Crystals that contain selenium: search for a given density

Goal: find among 13 crystals that contain selenium a crystal whose density is 6.21 g/cm³, within 0.20 g/cm³. Each candidate was calculated separately with r2SCAN in GPAW 26.7.0.

We used the known mean atomic mass of the candidates, listed here.

| candidate | structure | mean atomic mass (u) |
|---|---|---|
| ZnAg2GeSe2S2 | Fmm2 | 72 |
| Pb4TeSeS2 | P3m1 | 137 |
| ScTlSe2 | R-3m | 102 |
| Cd4TeSe3 | Cm | 102 |
| Ge4Sn3Te6Se | Cm | 107 |
| PtSe | rock salt | 137 |
| BaAu2Se2 | I4/mmm | 138 |
| BaMgTeSe | R3m | 92 |
| CsK3Na4Se4 | P-43m | 55 |
| Zn4SeS3 | P3m1 | 55 |
| Ge5Se3S2 | Immm | 66 |
| Ca2GaCuSe4 | I-42m | 66 |
| InAuSe2 | R3m | 117 |

Earlier results had shown that, for crystals that contain selenium, the mean atomic mass and density mostly rise together, a higher mean atomic mass going with a higher density. This informed the choice.

The search began with CsK3Na4Se4. Its density was 2.66 g/cm³.

Since the result was too low, we chose Cd4TeSe3, with a higher mean atomic mass (102 u). Its result was 5.59 g/cm³.

The value was below the target. We moved to a higher mean atomic mass and took Ge4Sn3Te6Se (107 u), which gave 6.04 g/cm³.

So this was the crystal in question, found after three runs.